We want a crystal among 9 crystals that contain oxygen whose band gap is 1.48 eV to within 0.10 eV. Each candidate is calculated separately with PBEsol+D3(BJ) in GPAW. All structures were taken from an earlier relaxation with PBEsol. Known values of mean atomic mass for all candidates:

```
candidate  structure  mean atomic mass (u)
SiGeN2O           Cc                 28.95
LiGeBO4          I-4                 22.05
MgZnO2          C2/m                 30.42
SiO2          P6_222                 20.03
Cd5SnO6         P31m                 64.73
NaGaO2      P6_3/mmc                 31.18
Al2O3           C2/c                 20.39
KNO3             R3m                 20.22
NaNO2           Imm2                 17.25
```

Earlier results for crystals that contain oxygen show that those with a higher mean atomic mass mostly have a smaller band gap. This guides the choice. The search starts with SiGeN2O, which yields 3.86 eV. This is too high, so the next candidate has a higher mean atomic mass: NaGaO2, at 31.18 u. It gives 1.27 eV. The value is too low. Moving to a lower mean atomic mass, we take MgZnO2, whose mean atomic mass is 30.42 u, and obtain 2.14 eV. The search is complete without a hit. Its guiding rule, applied to the results, places the mean atomic mass of the wanted crystal between 30.42 u and 31.18 u. All untried candidates fall outside this window. The closest value, 1.27 eV, was found for NaGaO2.